Which biaxial strain in the (010) plane gives WMo2Si6 (C222) the wanted mean nearest-neighbour distance

The question here is which biaxial strain in the (010) plane brings the mean nearest-neighbour distance of WMo2Si6 (C222) to 2.540 Å, within 0.003 Å. I ran PBE in GPAW to find it. The available runs cover -1.5, -0.75, 0, +0.75 and +1.5 % and nothing in between.

My first calculation is at 0 %. It gives 2.571 Å.

With the value too high, I used what is known from physics: stretching a crystal usually moves its atoms apart. That pointed me to -1.5 %, and the run gave 2.542 Å. At -1.5 % I get 2.542 Å, which meets the target of 2.540 Å. In total I made two runs.